At which biaxial strain in its plane does the band gap of HfTeSe (single layer) reach 0.34 eV, within 0.04 eV? HSE03 calculations in VASP 6.6.1 are used to find out. All calculations used structures relaxed beforehand with PBE. Runs are available only at 0, +1.2, +2.4 and +4.8 %.

The first run, at 0 %, gives 0.22 eV. A run at one limit of the range gave a value that is too low. The search can only move inward from there. Next comes +1.2 %, with a result of 0.42 eV. The target of 0.34 eV lies between the results for the neighbouring settings 0 % and +1.2 %, but neither is within the tolerance. The closest is +1.2 %, with 0.42 eV. A straight line between the two results reaches the target at about +0.7 %.